Problem: which of 13 crystals of space group P-1 has a minimum direct gap of 1.51 eV, within 0.20 eV? We calculate the minimum direct gap one candidate at a time, with HSE06@PBE in GPAW. Before these calculations, all structures had been relaxed with PBE+D3(BJ). The mean atomic mass of each candidate is already known. It is listed below.

| candidate | mean atomic mass (u) |
|---|---|
| As2Se3S11 | 46.2 |
| NaH4C3N3O4 | 11.3 |
| KBH8O7 | 10.0 |
| ReSeS | 99.1 |
| LiAgAu2Br8 | 95.7 |
| Re3Se4Cl | 113.7 |
| Sn3Se2S4 | 71.4 |
| LiBH8O7 | 8.1 |
| NaBH8O7 | 9.1 |
| Re3Te2Se2Br | 131.5 |
| BiPF10 | 35.8 |
| LiAgAu2Cl8 | 66.0 |
| Re3S4Cl | 90.3 |

Among crystals of space group P-1, a higher mean atomic mass mostly goes with a smaller minimum direct gap. This is known from earlier results. It helps us choose the next candidate.

A first calculation for Re3S4Cl yields a minimum direct gap of 1.99 eV. The result exceeds the target. The next candidate should have a higher mean atomic mass. We take LiAgAu2Br8, whose mean atomic mass is 95.7 u, and obtain 1.77 eV. That value is too high. A higher mean atomic mass should help, so we try ReSeS (99.1 u). The result is 1.72 eV. The last result lies above the target. We pick Re3Se4Cl, since its mean atomic mass of 113.7 u is higher. Its result is 1.89 eV. The rule of thumb fails for Re3Se4Cl. Its result lies further from the target. The mean atomic mass is only a rough guide, and we continue. We are above the target. We therefore move to a higher mean atomic mass. The candidate Re3Te2Se2Br has 131.5 u and gives 1.45 eV. This is within the tolerance. So this crystal is the one we were looking for.